For FeSi (P2_13), which thickness of a film with (001) faces gives a surface energy of 2.051 J/m², within 0.002 J/m²? I find out by running r2SCAN calculations in VASP. Keep in mind that the calculations cover just 4.4, 6.6, 8.8 and 11.1 Å. Values in between were not computed.

I begin with 4.4 Å, which yields 1.968 J/m².

Because the first setting was already the last one available in its direction, a value that is too low leaves me with one side to search. I pick 8.8 Å and obtain 2.044 J/m².

Still not far enough, although the direction is right. The run at 11.1 Å gives 2.050 J/m².

That is close enough to 2.051 J/m², and the search ends.